Goal for Se (P3_121): find the biaxial strain in the (0001) plane that gives a volume per atom of 24.44 Å³, to within 0.09 Å³. Runs are done in VASP 6.6.1 at the PBE+D3(BJ) level. Runs can be done only at -2.4, -1.2, 0, +1.2 and +2.4 %.

Starting at +2.4 %, the calculation gives 25.30 Å³.

Current value too high. As stretching a crystal usually gives it more volume, 0 % is the setting to try now. It gives 24.43 Å³.

Target reached, and the search ends after two runs.

Interpolation between the runs puts exactly 24.44 Å³ at about +0.03 %.